## Search over share of Ta replaced by Nb for a target formation energy in Ta2O5 (Cm)

The task was to find the share of Ta replaced by Nb at which the formation energy of Ta2O5 (Cm) reached -2.660 eV/atom, within 0.020 eV/atom. This was determined with SevenNet-0+D3(BJ) calculations in SevenNet. The calculations could be set up at 0, 16.7, 50, 83.3 and 100 % and at no other settings.

The first run, at 100 %, gave -2.489 eV/atom. The search started from an end setting, where the value was found to be too high. This left settings on one side only. 83.3 % followed and yielded -2.548 eV/atom. By linear estimate from the two latest runs, the target lay near 52 %. The next run used 50 % and gave -2.653 eV/atom. The result met the target of -2.660 eV/atom within the tolerance, so no further runs were made.